### Which of the crystals that contain hafnium has the phonon-limited resistivity at 300 K we want

Among 12 crystals that contain hafnium, which one has a phonon-limited resistivity at 300 K of 11.3 μΩ cm, within 2.0 μΩ cm? We calculate the phonon-limited resistivity at 300 K one candidate at a time with r2SCAN in the unnamed code. To start with, this is the Drude plasma energy of each candidate from earlier calculations:

```
candidate   structure  Drude plasma energy (eV)
HfTaCN           P3m1                       3.6
HfMoSi           Ima2                       2.4
Hf3CN2           Immm                       7.2
ZrHfAsC          P3m1                       3.5
ZrHfN2          P-6m2                       4.9
ZrHfC2          P-6m2                       4.0
ScHfAl         P4/nmm                       2.8
Hf2Al3Ir         R-3m                       4.1
HfTaN2          P-6m2                       4.5
HfTiC             R3m                       3.8
HfTa3Si2         Fmm2                       3.9
Zr3Hf      Cu3Au type                       6.1
```

Among earlier results for crystals that contain hafnium, those with a higher Drude plasma energy mostly have a lower phonon-limited resistivity at 300 K, so that is what guides the choice here. The first calculation is for ZrHfN2, and the result is 19.9 μΩ cm. The value lies above the target. A crystal with a higher Drude plasma energy should help, so Zr3Hf (6.1 eV) is next, giving 35.3 μΩ cm. That went the wrong way: Zr3Hf takes us further from the target, which shows the Drude plasma energy alone doesn't decide it. We keep going. We're above the target, so we pick Hf3CN2, whose Drude plasma energy of 7.2 eV is higher. That gives 12.6 μΩ cm. With 12.6 μΩ cm, Hf3CN2 meets the target of 11.3 μΩ cm. The search took three runs.